I want to find which of 11 crystals that contain zinc has a band gap of 4.6 eV, within 0.1 eV. I calculate the band gap for one candidate at a time with LDA in SIESTA.

The table below gives the mean atomic mass of each candidate, which I already had.

```
candidate	structure	mean atomic mass (u)
Mg3Zn3Se5S	Cm	58.0
ZnCd2Se3	I-4m2	87.9
Li6ZnCl8	Fm-3m	26.0
Mg2ZnHgTe3S	Pmm2	91.2
MgZn5Te5S	P3m1	85.1
MgZnS2	P4/mmm	38.5
MgZn3Se2S2	Cm	55.3
ScZn3InO6	R3m	41.1
CsZn4AsP2	P4/mmm	66.4
ZnCN2	R-3m	26.4
ZnAu2GeSe2S2	Fmm2	94.3
```

From what I have seen before for crystals that contain zinc, the band gap tends to fall as the mean atomic mass rises. I pick candidates on that basis. Starting with ZnCN2, I get a band gap of 1.9 eV. Too low. I moved to Li6ZnCl8, whose mean atomic mass is lower (26.0 u), and got 4.6 eV. Good enough: this crystal meets the target, and it took two runs.